Calculations with GLLB-SC in GPAW determine at which biaxial strain in the (001) plane the band gap of Ge4Te3Se (Pmc2_1) reaches 0.489 eV, to within 0.020 eV. The geometries used here were relaxed with r2SCAN+rVV10 in an earlier step. Only the settings -1.5, 0, +1.5 and +3 % can be computed.

The first run, at 0 %, gives 0.783 eV. The value lies above the target. With one point the direction is unknown, so a second run follows at +1.5 %, giving 0.931 eV. The direction was wrong. At -1.5 %, on the other side, the value is 0.486 eV. This meets the target: at -1.5 %, the value is 0.486 eV, after three runs.